## Finding the share of Se replaced by P that gives ZnCd4Se5 (I-4m2) a wanted lattice parameter a

We want the lattice parameter a of ZnCd4Se5 (I-4m2) to be 4.3110 Å, within 0.0009 Å, and vary the share of Se replaced by P to get there. The calculations use SevenNet-0 in SevenNet. Possible runs are restricted to the settings 0, 4, 10 and 20 %.

Starting at 0 %, the value comes out as 4.3163 Å.

First run: extreme setting, value too high. Only the settings on one side remain, so 10 % comes next. Result: 4.3116 Å. This meets the target: at 10 % the value is 4.3116 Å. The search took two runs.